### Finding a crystal with a set ionisation energy among films with (111) faces

Question: which of 11 films with (111) faces reaches an ionisation energy of 6.382 eV, within 0.100 eV? I compute candidates one by one using r2SCAN in VASP 6.6.1. Structures had been relaxed with PBE prior to these runs. The table below lists the band gap of every candidate, taken from earlier calculations.

| candidate | crystal structure | film | band gap (eV) |
|---|---|---|---|
| Mg2Sn(111) | – | 12 Å, Mg at the surface | 0.448 |
| SrF2(111) | – | 10 Å, F at the surface | 7.085 |
| Si(111) | diamond | 9.5 Å, H-capped | 1.370 |
| Ca2BrF3(111) | – | 13 Å, Br at the surface | 4.715 |
| SrH2(111) | – | 10 Å, H at the surface | 2.008 |
| Si3Br(111) | – | 10 Å, H-capped, Br at the surface | 1.136 |
| Sr3H4Cl2(111) | – | 10 Å, Cl at the surface | 2.444 |
| Sr3H4Br2(111) | – | 10 Å, Br at the surface | 2.382 |
| Si3Cl(111) | – | 10 Å, H-capped, Cl at the surface | 1.189 |
| K2PdCl6(111) | Fm-3m | 17.2 Å | 1.461 |
| Cs2TeCl6(111) | Fm-3m | 12.5 Å | 3.059 |

For films with (111) faces, earlier results show band gap and ionisation energy mostly rising together: a larger band gap usually means a higher ionisation energy. I pick candidates accordingly.

My first run is for Si(111). The ionisation energy is 4.992 eV. The result is below the target. Next is Cs2TeCl6(111), whose band gap is larger at 3.059 eV. It gives 6.318 eV. It matches the target of 6.382 eV, and I stop after two runs.